We seek, among 10 crystals that contain silicon, a crystal whose shear modulus is 42.2 GPa, to within 2.0 GPa. Candidates are calculated one after another with SevenNet-l3i5 in SevenNet.

The table below lists the volume per atom of each candidate, as known from earlier calculations.

| candidate | volume per atom (Å³) |
|---|---|
| HfPtSi (Pnma) | 16.3 |
| Co6Si5Ge (Pmm2) | 11.4 |
| Si6Ge5Sn (P31m) | 22.8 |
| Ni2PtSi4Ge (P2/m) | 14.6 |
| ScNbSiGe (Pmc2_1) | 17.2 |
| SiPbC2 (R3m) | 14.1 |
| Si3Sn2C (P321) | 20.9 |
| SiC (R3m) | 10.5 |
| ThPt2Si2 (Fmmm) | 18.1 |
| Mg4Zr2SiGeN8 (P1) | 13.1 |

Among crystals that contain silicon, a larger volume per atom has in earlier results mostly gone together with a lower shear modulus. The search draws on this tendency. The first candidate is ScNbSiGe. Its shear modulus comes out as 57.9 GPa. The value lies above the target. A larger volume per atom is called for, and Si3Sn2C, at 20.9 Å³, gives 20.3 GPa. A linear estimate gives a volume per atom of about 18.7 Å³ for the target. Of the candidates left, ThPt2Si2 lies closest, at 18.1 Å³. It gives 43.4 GPa. This meets the target of 42.2 GPa within the tolerance. The crystal sought has been found after three runs.